# Finding the pressure that gives InCuH2O2 (P-4m2) a chosen density

Task: find the pressure at which InCuH2O2 (P-4m2) has a density of 5.579 g/cm³, give or take 0.030 g/cm³. Each run uses PBE+D3(BJ) in GPAW. Calculations can be run at 0, 2, 4, 6 and 8 GPa, and at no other setting.

To begin, we take 0 GPa. This yields 5.410 g/cm³. The current value is too low. It is known that pressure raises the density. This points towards 4 GPa, which gives 5.698 g/cm³.

A linear estimate from the last two points puts the target near 2.3 GPa. We run at 2 GPa, the closest setting on offer, and get 5.561 g/cm³. The target is met, so the search finishes.